Finding the biaxial strain in the (10-10) plane at which Ti3Nb3Al2C4 (P-3m1) reached a chosen in-plane stress

The aim of this part was to find the biaxial strain in the (10-10) plane at which the in-plane stress of Ti3Nb3Al2C4 (P-3m1) reached 4.264 GPa, within 1.000 GPa. To answer this, calculations were run with SevenNet-l3i5 in SevenNet 0.13.0. Because runs were possible at -3, -1.5, +1.5 and +3 % only, the search was restricted to this set of settings.

I started at +3 %, which gave 9.153 GPa. At this point the value was too high. From physics, more stretching needs more tensile stress. Following this, -1.5 % was run next and gave -4.976 GPa. The last two runs, joined by a straight line, pointed to about +1.4 %. Since the nearest available setting was +1.5 %, the run was made there. It gave 4.735 GPa. Since this lay within the tolerance, no further runs were needed, and three runs had been made in total.